This section determines, by calculation with PET-OMat-S+D3(BJ) in UPET 0.3.1, the biaxial strain in the (001) plane that gives Li3VO4 (Pmn2_1) a mean nearest-neighbour distance of 1.814 Å to within 0.001 Å. At settings other than -0.75, 0, +0.75 and +1.5 %, no runs could be done.

The first run, at 0 %, gives 1.818 Å. It is known that stretching a crystal usually moves its atoms apart. With the current value too high, the search therefore moves to -0.75 %, where the result is 1.813 Å.

This lies within the tolerance, and the search ends after two runs. Interpolating between the calculated points, exactly 1.814 Å would be reached at about -0.600 %.